Using UPET with PET-OMAD-S, I determine at which pressure the lattice parameter c of AlN (wurtzite) is 4.9874 Å, to within 0.0030 Å. The protocol allows runs at 0, 1.5, 3, 4.5 and 6 GPa and at no other settings.

At 3 GPa, the first calculation yields 4.9577 Å.

So far the value is too low. It is known that pressure usually shortens the lattice parameters. I therefore choose 1.5 GPa as the next setting and obtain 4.9713 Å.

The linear estimate from the last two runs is about −0.3 GPa. The closest setting is 0 GPa. It gives 4.9854 Å.

The result lies within the tolerance. I end the search after three runs.